**Determination of the biaxial strain in the (0001) plane that gives Ge2Sn3C (P3m1) a prescribed density**

The question considered here is at which biaxial strain in the (0001) plane the density of Ge2Sn3C (P3m1) reaches 6.189 g/cm³, to within 0.020 g/cm³. It is answered by calculations with rev-vdW-DF2 in Quantum ESPRESSO 7.5. It should be understood that results can be obtained solely at -3.6, -2.4, -1.2 and 0 %.

The search begins at 0 %, where the value obtained is 6.069 g/cm³.

The next run uses -1.2 % and gives 6.201 g/cm³. This setting was chosen because the value so far was too low, and stretching a crystal usually lowers its density.

It agrees with the target of 6.189 g/cm³ within the tolerance, which concludes the search.